The aim is to find the pressure at which the lattice parameter a of Hf2TiN2O (I4/mmm) reaches 3.152 Å, within 0.003 Å. This is determined by calculations with PET-OMat-S in UPET. Calculations are available only at the following settings: 0, 4, 8, 12 and 16 GPa.

Starting at 0 GPa, the value obtained is 3.171 Å. The present value is too high. As pressure usually shortens the lattice parameters, the appropriate next setting is 8 GPa. The calculation at this setting gives 3.137 Å. Fitting a straight line to the two most recent runs gives an estimate of about 4.5 GPa. The nearest setting that can be used is 4 GPa, where the result is 3.153 Å. This is sufficiently close to 3.152 Å, and the search concludes at this point.

A complete record of the runs described above, in the order of execution, is given below.

| pressure (GPa) | a (Å) |
|---|---|
| 0 | 3.171 |
| 8 | 3.137 |
| 4 | 3.153 |